For ZnSiN2 (P3m1), the share of Zn replaced by Mg is sought at which the Young's modulus equals 206.09 GPa to within 1.00 GPa. The calculations use PBE in the unnamed code. Only the settings 0, 33.3, 66.7 and 100 % are available for runs.

A first run is made at 66.7 %. It gives 216.76 GPa. The result exceeds the target. To find which way to go, a further run is made at 0 %, which gives 232.75 GPa.

The change moved away from the target. A run on the other side, at 100 %, gives 206.55 GPa. The target is 206.09 GPa, and this result falls within the tolerance. The search ends after three runs.